Among 10 crystals that contain aluminium, which one has a band gap of 2.9 eV, within 0.1 eV? We calculate the band gap one candidate at a time with optB88-vdW in Quantum ESPRESSO 7.5. The crystal structures were relaxed beforehand with PBE, and these calculations start from those structures. Each candidate's mean atomic mass is already available, as listed here:

| candidate | mean atomic mass (u) |
|---|---|
| Y2Al5In (I4/mmm) | 53.44 |
| YAlIn2 (P4/mmm) | 86.38 |
| GaAlN2 (Pmc2_1) | 31.18 |
| YAl3 (Cu3Au type) | 42.46 |
| AlGaO3 (R-3) | 28.94 |
| AlInP2 (R3m) | 50.94 |
| AlInAsN (R3m) | 57.68 |
| TaAlO4 (Cmmm) | 45.32 |
| AlGaO3 (R3c) | 28.94 |
| Y2AlIn5 (I4/mmm) | 97.36 |

So, going by earlier results for crystals that contain aluminium, a higher mean atomic mass mostly means a smaller band gap, and that is how the candidate is chosen.

We start with YAl3, and its band gap comes out as 0.0 eV. We're below the target, so we pick AlGaO3 (R-3), whose mean atomic mass of 28.94 u is lower. That gives 3.8 eV. Drawing a straight line through the last two points, the target should sit near a mean atomic mass of 32.14 u. The closest remaining candidate is GaAlN2, at 31.18 u, which gives 2.9 eV. This is the one we wanted, and the search ends after three runs.